At which pressure does HfAl2PbO6 (I-42m) have a density of 9.4 g/cm³, within 0.1 g/cm³? To be answered by PET-MAD-S 1.6 calculations in UPET 0.3.1. Runs are available only at 0, 5, 10 and 20 GPa.

The first calculation, at 0 GPa, gives 8.6 g/cm³. 10 GPa was chosen next because pressure raises the density and the value so far is too low. It gives 9.0 g/cm³. A line through the last two results gives about 20.0 GPa. Nearest setting is 20 GPa, result 9.4 g/cm³. That meets the tolerance. No further runs needed.